The question was at which pressure the density of TiC (rock salt) would reach 5.09 g/cm³, within 0.01 g/cm³, and we answered it with PBEsol calculations in SIESTA 5.4.2. Only the settings 0, 2.5, 5 and 10 GPa are admissible for the calculations.

Our first try was at 10 GPa, which came out at 5.18 g/cm³. Since pressure raises the density, and our value was too high, we went to 5 GPa next. It came out at 5.09 g/cm³. This was close enough to 5.09 g/cm³, so no further runs were needed.